Task: among 11 crystals that contain copper, find one with a formation energy of -1.705 eV/atom ± 0.080 eV/atom. Each candidate is calculated separately with PBEsol in the unnamed plane-wave code.

For all candidates, the mean atomic mass is known in advance:

```json
[
  {"candidate": "TaCu2W (Heusler)", "mean atomic mass (u)": 122.97},
  {"candidate": "InCuAuPd (P3m1)", "mean atomic mass (u)": 120.44},
  {"candidate": "CoCu3 (C2/c)", "mean atomic mass (u)": 62.39},
  {"candidate": "Ti2CuMo (P4/mmm)", "mean atomic mass (u)": 63.81},
  {"candidate": "Fe5Cu4Pt (P4/mmm)", "mean atomic mass (u)": 72.85},
  {"candidate": "CuScO2 (P6_3/mmc)", "mean atomic mass (u)": 35.12},
  {"candidate": "CoCu2 (I4/mmm)", "mean atomic mass (u)": 62.01},
  {"candidate": "CuAg2Ir9 (Pm)", "mean atomic mass (u)": 167.44},
  {"candidate": "AlGaCu2O4 (P-3m1)", "mean atomic mass (u)": 35.97},
  {"candidate": "CoCuPtRu (P4mm)", "mean atomic mass (u)": 104.66},
  {"candidate": "AlCu6Rh (P-6m2)", "mean atomic mass (u)": 63.90}
]
```

In earlier results for crystals that contain copper, mean atomic masses and formation energies mostly rise together: a higher mean atomic mass, a higher formation energy. The selection follows this trend. Ti2CuMo comes first and gives -0.147 eV/atom. The result is above the target. We move to a lower mean atomic mass and take CuScO2 (35.12 u), which gives -2.415 eV/atom. The linear estimate is a mean atomic mass of about 44.10 u. Of the remaining candidates, AlGaCu2O4 comes closest with 35.97 u, and it gives -1.737 eV/atom. This crystal matches the target value -1.705 eV/atom, so the search stops after three runs.